We want to find the share of Si replaced by Ge at which Si3N4 (P6_3/m) has a density of 3.9 g/cm³, give or take 0.1 g/cm³. To get there we run PBE calculations in the unnamed code. The settings we can run are 0, 33.3, 50, 83.3 and 100 %, and those are the only ones available to us.

A first run at 50 % gives 4.2 g/cm³. The value is above the target, and one point doesn't show us the direction. A second run at 33.3 % gives 3.9 g/cm³. Close enough, so no further runs are needed.